The question: at which pressure does the entropy at 298 K of Mg2FeH6 (Fm-3m) reach 8.32 J/(K·mol of atoms), within 0.10 J/(K·mol of atoms)? Calculations with PBEsol in Quantum ESPRESSO 7.5 answer it. Runs are available only at 0, 5, 10 and 20 GPa.

First run: at 5 GPa, the result is 9.03 J/(K·mol of atoms). This value is too high. One run does not show which way to go. So a second run is made at 20 GPa, and it gives 7.34 J/(K·mol of atoms). Draw a straight line through the last two results. It meets the target near 11.3 GPa. We run the nearest setting, 10 GPa, and get 8.32 J/(K·mol of atoms). The result is close enough to 8.32 J/(K·mol of atoms). The search is complete after three runs.

Here is the full list of runs, in the order in which they were made.

| pressure (GPa) | entropy at 298 K (J/(K·mol of atoms)) |
|---|---|
| 5 | 9.03 |
| 20 | 7.34 |
| 10 | 8.32 |